# The search for a given band gap among crystals of space group R3m

This section searches 9 crystals of space group R3m for one whose band gap equals 0.5 eV, allowing a deviation of 0.1 eV. Each candidate is calculated separately in GPAW with TASK. Prior to these calculations, the crystal structures were relaxed with PBEsol.

Each candidate is listed below together with its mean atomic mass, which is already known.

```
candidate  mean atomic mass (u)
GaBAs2                       58
Al2O3                        20
ZnCdSe2                      84
ZrHfSn2O6                    60
HfTiPb2O6                    74
GaAlP2                       40
MgZnTe2                      86
Y2CoAgBi2                   127
BaSrTi2O6                    42
```

As earlier results for crystals of space group R3m show, those with a higher mean atomic mass mostly have a smaller band gap, and this relationship informs the order in which candidates are examined. For HfTiPb2O6, the first crystal considered, the band gap comes out as 3.4 eV. The result is above the target, which points to a crystal with a higher mean atomic mass. For Y2CoAgBi2, with a mean atomic mass of 127 u, the value obtained is 0.5 eV. For Y2CoAgBi2, the result of 0.5 eV meets the target of 0.5 eV, so the search concludes after two runs.